## Setting share of Ni replaced by Pd so that Ni4Si3Ge (R3) has the wanted lattice parameter a

The aim is to find the share of Ni replaced by Pd at which Ni4Si3Ge (R3) has a lattice parameter a of 6.46 Å, to within 0.01 Å. The runs use PBEsol in VASP. We can only run the calculations at 0, 6.25, 12.5 and 25 %.

Run one is at 0 %. It gives 6.36 Å. The value from the first run, made at the extreme setting, is too low. With only one direction left, we take 12.5 % next. The result is 6.41 Å. Following a straight line through the two latest results, the target should lie near 25.0 %. The run at 25 %, the nearest setting, gives 6.46 Å. The result matches the target within the tolerance, so we stop here.